This search runs through 11 films that contain silicon one by one. It stops at an ionisation energy of 4.621 eV, within 0.100 eV. All calculations use r2SCAN+D3(BJ)-ATM in the unnamed plane-wave code. Earlier calculations give the band gap of each candidate:

| candidate | crystal structure | film | band gap (eV) |
|---|---|---|---|
| Zr5Si5S4O16(001) | – | 13 Å, S at the surface | 1.7 |
| Al2SiGeO7(010) | Cm | 11.8 Å | 3.7 |
| HfSiO4(110) | I4_1/amd | 9.3 Å | 5.1 |
| Zr5Si5Se4O16(001) | – | 13 Å, Se at the surface | 0.7 |
| SiGeN2O(001) | P2_1 | 9.6 Å | 3.2 |
| SiO2(001) | P4_2/mnm | 6.7 Å | 3.3 |
| SiGe4Sn(11-20) | P3m1 | 8.3 Å, H-capped | 1.3 |
| ThSiO4(110) | I4_1/amd | 5.0 Å | 4.4 |
| SiGeO4(100) | Cmmm | 6.1 Å | 4.2 |
| Si2GeSnC2(11-20) | P3m1 | 5.3 Å | 0.2 |
| ZrSiO4(001) | – | 13 Å, O at the surface | 4.6 |

The choice is guided by earlier results for films that contain silicon. There, a larger band gap usually means a higher ionisation energy.

1. First up: SiO2(001), with a calculated ionisation energy of 7.159 eV.
2. The result exceeds the target. So the search moves to a smaller band gap, picking Si2GeSnC2(11-20) (0.2 eV). The result is 4.680 eV.

This is the crystal that was looked for. The search took two runs.